Calculations with PBE (GPAW) are used to find the strain along [111] under uniaxial stress that brings the uniaxial stress of Ge (diamond) to 1.954 GPa, within 0.200 GPa. Calculations are available only at the following settings: -1.6, -0.8, +0.8 and +1.6 %.

Starting at -1.6 %, the calculation returns -1.944 GPa. The result so far is too low. Given that more stretching needs more tensile stress, -0.8 % is chosen next and yields -0.964 GPa.

From a straight line through the last two runs, the target lies at about +1.58 %. The run at +1.6 %, the closest available setting, gives 1.866 GPa. With this result inside the tolerance, the search concludes after three runs.

All runs described above are listed below in the order performed.

| strain (%) | uniaxial stress (GPa) |
|---|---|
| -1.6 | -1.944 |
| -0.8 | -0.964 |
| 1.6 | 1.866 |